At which pressure does the lattice parameter a of ReMo (Cmm2) reach 3.1254 Å, within 0.0010 Å? Calculations with PBE in VASP can answer this. Runs were possible at a fixed set of settings only. These were 0, 3, 6 and 9 GPa.

We start at 0 GPa. The result is 3.1362 Å. The search tries 6 GPa next and gets 3.1163 Å. The reason for this choice is simple. The value was too high, and pressure usually shortens the lattice parameters.

A linear estimate puts the target at roughly 3.3 GPa. We try 3 GPa, the nearest setting, and get 3.1260 Å. The value is within the tolerance. No further runs are needed.